This entry records a search among 14 point defects in crystals that contain selenium for one with a change in volume per atom of 1.9 %, within 0.2 %. Candidates are calculated one after another with SevenNet-l3i5+D3(BJ), using SevenNet 0.13.0. The candidates and their distance to the site's neighbours, taken from earlier calculations, are shown below.

| candidate | crystal structure | defect | mean distance to neighbours (Å) |
|---|---|---|---|
| Ga8Se5S3 | Cm | Br-doped, cell of 32 atoms | 2.653 |
| HfSnSe4 | P-3m1 | V-doped, cell of 24 atoms | 2.533 |
| GaInSe2 | P6_3mc | Ge-doped, −1.5% biaxial strain in the (0001) plane, cell of 32 atoms | 2.566 |
| Mo2TeSe3 | Pmm2 | 16.7% As | 2.553 |
| Hf2Se3S | P3m1 | Ta-doped, cell of 24 atoms | 2.560 |
| Mg3SeS2 | P3m1 | In-doped, cell of 24 atoms | 2.559 |
| Ga3InTeSe3 | P3m1 | Cl-doped, cell of 32 atoms | 2.629 |
| WMoSe2S2 | P-6m2 | As-doped, cell of 24 atoms | 2.521 |
| GaIn3Te2Se2 | P3m1 | Ge-doped, cell of 32 atoms | 2.615 |
| Ga2In2Se3S | P3m1 | 16.7% As | 2.428 |
| MoSeS | Cm | Cr-doped, cell of 24 atoms | 2.404 |
| Sn4Se5S3 | Pm | Bi-doped, cell of 24 atoms | 2.861 |
| ZrHfSnSe6 | P3m1 | Br-doped, cell of 36 atoms | 2.897 |
| ZrHf3Se5S3 | P3m1 | Sc-doped, cell of 36 atoms | 2.624 |

For point defects in crystals that contain selenium, previous results suggest that the change in volume per atom is mostly larger when the distance to the site's neighbours is larger, and the candidates are chosen with this in mind.

First, Mo2TeSe3 with 16.7% As is calculated: -1.2 %. The value is below the target. The next candidate has a larger distance to the site's neighbours: Bi-doped Sn4Se5S3, at 2.861 Å, which gives 1.9 %. This is the crystal that matches 1.9 %, so the search finishes here.